# The transverse speed of sound of crystals that contain nickel and the search for a target value

The task here is to find, among 10 crystals that contain nickel, a crystal whose transverse speed of sound is 1.992 km/s within 0.050 km/s. Each candidate is calculated in turn with SevenNet-0 in SevenNet.

The known values of the mean atomic mass for all candidates are collected in the table below.

```
candidate       structure  mean atomic mass (u)
Fe3CoNi2           P4/mmm                  57.3
FeCoNiPt             Pmmm                  92.1
MnNiAs       half-Heusler                  62.9
NiCu7Ag2Pt2          Pmmm                  92.5
NiAg               P4/mmm                  83.3
CoNi2Pd             P-6m2                  70.7
MgNiO2               P3m1                  28.7
MnInNi2          P4_2/mmc                  71.8
Al2Ni        antifluorite                  37.6
CoNiCu2              Imm2                  61.2
```

Earlier results for crystals that contain nickel show that those with a higher mean atomic mass mostly have a lower transverse speed of sound. We use this to guide the choice among the candidates.

The first candidate is Al2Ni. Its transverse speed of sound is 3.192 km/s. Since the value is too high, we choose MnInNi2, which has a higher mean atomic mass of 71.8 u. The calculation yields 1.761 km/s. If the value changed linearly with the mean atomic mass, the target would lie at about 66.3 u. Of the candidates still open, MnNiAs (62.9 u) is the closest, and it gives 1.965 km/s. With this value inside the tolerance, the search is complete after three runs, and this crystal is the one sought.